### Search among crystals of space group R-3 for a given Young's modulus

The question is which of 8 crystals of space group R-3 has a Young's modulus of 69.3 GPa, within 5.0 GPa. The Young's modulus is calculated with PET-OMAD-S in UPET, one candidate after the other. The following table gives the known volume per atom of the candidates. All values are from earlier calculations.

| candidate | volume per atom (Å³) |
|---|---|
| Mg6WSO12 | 10.16 |
| NaSbO3 | 13.25 |
| MgTiSe3 | 21.64 |
| MgSnO3 | 11.34 |
| HfAg2MoO6 | 11.95 |
| MgCdC2O6 | 10.30 |
| MgNiO3 | 9.33 |
| LiAsF6 | 12.27 |

The choice follows a trend seen in earlier results for crystals of space group R-3. When the volume per atom is larger, the Young's modulus is mostly lower.

Candidate 1 is NaSbO3, with a result of 91.4 GPa. This is too high. So a crystal with a larger volume per atom is next: MgTiSe3, with 21.64 Å³. It gives 67.6 GPa. The search is complete. This is the crystal it was looking for.